### Which share of Te replaced by Se gives IrTe2 (C2/m) the mean nearest-neighbour distance we want

For IrTe2 (C2/m), I searched for the share of Te replaced by Se that gives a mean nearest-neighbour distance of 2.556 Å, within 0.009 Å. The runs used r2SCAN in VASP. The settings available to me are 0, 16.7, 50, 83.3 and 100 %, and nothing in between.

At 83.3 %, the first result is 2.499 Å. That is too low. One run doesn't show which way to go, so I made a second one at 16.7 %. It gives 2.605 Å.

A linear estimate through the last two runs points to about 47 %. 50 % is the nearest setting available, and it gives 2.551 Å. That is close enough to the target of 2.556 Å, and I stopped there.